# Films that contain gallium screened for a given ionisation energy

The task was to find which of 10 films that contain gallium had an ionisation energy of 5.59 eV, within 0.05 eV. The ionisation energy was calculated with PW91 in GPAW 26.7.0 for one candidate at a time. The geometries came from an earlier relaxation with PBEsol. Earlier calculations had given the band gap for every candidate. The values were as follows.

| candidate | crystal structure | film | band gap (eV) |
|---|---|---|---|
| LiGaO2(100) | Pna2_1 | 5.4 Å | 3.42 |
| GaInSbP(11-20) | R3m | 8.4 Å | 0.91 |
| Al3GaSb3P(010) | Cm | 4.2 Å | 1.54 |
| GaInAs2(100) | Pmn2_1 | 8.3 Å | 1.06 |
| GaSb(10-10) | wurtzite | 14.9 Å | 0.43 |
| GaInAsP(11-20) | P3m1 | 8.1 Å | 1.56 |
| GaInBP3(11-20) | P3m1 | 3.7 Å | 1.68 |
| Ga2PN(100) | Pmn2_1 | 5.2 Å | 1.57 |
| AlGaO3(11-20) | R-3 | 7.3 Å | 2.29 |
| GaAlP2(010) | Pmc2_1 | 6.7 Å | 1.79 |

We used a trend seen in earlier results for films that contain gallium: a larger band gap mostly went with a higher ionisation energy. The first candidate was Al3GaSb3P(010), whose ionisation energy came out at 5.07 eV. The value fell short of the target, so the search turned to a crystal with a larger band gap, AlGaO3(11-20) at 2.29 eV. The result was 7.15 eV. A linear estimate from the last two results placed the target near a band gap of 1.73 eV. The closest remaining candidate was GaInBP3(11-20) (1.68 eV), which gave 5.38 eV. The last two results, joined by a straight line, suggested a band gap of about 1.75 eV. The next run was therefore for GaAlP2(010), at 1.79 eV, and gave 5.56 eV. This was the crystal in question, found after four runs.